## Which value of the biaxial strain in the (10-10) plane gives Ag (hcp) the wanted maximum zone-centre phonon frequency without LO shift

The aim was a maximum zone-centre phonon frequency without LO shift of 160.90 cm⁻¹ for Ag (hcp), within 2.00 cm⁻¹, by varying the biaxial strain in the (10-10) plane. Calculations used EAM in LAMMPS. Only -1.2, 0, +1.2 and +2.4 % are available as settings for the runs.

Starting at 0 %, we obtain 171.65 cm⁻¹. Too high. The next run, at -1.2 %, shows which way to go: it gives 181.97 cm⁻¹. A straight line through the last two runs reaches the target at about +1.3 %. The nearest available setting is +1.2 %, which gives 160.94 cm⁻¹. This lies within the tolerance, which ends the search after three runs.